## Searching crystals of space group P3m1 for a chosen minimum optical phonon frequency

We search among 11 crystals of space group P3m1 for one with a minimum optical phonon frequency of 69.22 cm⁻¹. A difference of 2.00 cm⁻¹ is allowed. Each candidate is calculated in turn with PBE in VASP. The table shows the volume per atom for each candidate. These values come from earlier calculations.

\begin{tabular}{lr}
\hline
candidate & volume per atom (Å³) \\
\hline
GaSbN2 & 17.023 \\
Cd2AsBr & 33.283 \\
HgSnAsN & 23.412 \\
MgSiN2 & 11.085 \\
AlCoAg & 14.521 \\
Ga3In3AsP5 & 24.089 \\
ZnSiSb2 & 28.633 \\
Al2InSb3 & 32.205 \\
Al5GaP6 & 20.860 \\
AlInBi2 & 36.572 \\
In2AsN & 22.270 \\
\hline
\end{tabular}

Among crystals of space group P3m1, a larger volume per atom mostly goes with a lower minimum optical phonon frequency. Earlier results show this. It guides our choice.

We begin with Cd2AsBr and obtain 31.12 cm⁻¹. This is too low. So we pick a crystal with a smaller volume per atom: ZnSiSb2, with 28.633 Å³. It gives 40.08 cm⁻¹. Linear estimate puts the volume per atom at about 13.510 Å³, so AlCoAg (14.521 Å³) is next. It gives 75.56 cm⁻¹. A linear estimate through the two most recent results gives a volume per atom of about 17.043 Å³. Of the candidates still available, GaSbN2 lies nearest at 17.023 Å³, and its result is 68.76 cm⁻¹. The result is close enough to 69.22 cm⁻¹, and the search stops here.